The question is which of 11 crystals of two elements has a minimum direct gap of 4.432 eV, within 0.100 eV. The minimum direct gap is calculated for one candidate at a time with HSEsol in the unnamed plane-wave code. Before these calculations, all structures were relaxed with r2SCAN.

The following table gives the mean atomic mass of each candidate, which is already known.

| candidate | structure | mean atomic mass (u) |
|---|---|---|
| Mg3Sb2 | P-3m1 | 63 |
| CdO | P4_2/mnm | 64 |
| ZrO2 | Pnma | 41 |
| ZnS | zinc blende | 49 |
| Nb2O5 | I4/mmm | 38 |
| Al2Ru | Fddd | 52 |
| Cs2O | R-3m | 94 |
| ZnS | P6_3mc | 49 |
| ZnS | R3m | 49 |
| Nb2O5 | Pmmn | 38 |
| Nb2O5 | P2/m | 38 |

For crystals of two elements, earlier results point to a link: a higher mean atomic mass usually comes with a smaller minimum direct gap. The search uses this as a guide.

For Cs2O, the first candidate, the minimum direct gap comes out as 2.492 eV.

This is too low, so a crystal with a lower mean atomic mass is next: CdO, with 64 u. It gives 1.023 eV.

The result for CdO moved away from the target, against the rule of thumb, so the mean atomic mass is not all that counts. The search continues. Since the result is below the target, the next candidate has a lower mean atomic mass. The choice is Nb2O5 (Pmmn) (38 u), which gives 4.461 eV.

Its value matches the target of 4.432 eV within the tolerance, so the search ends here.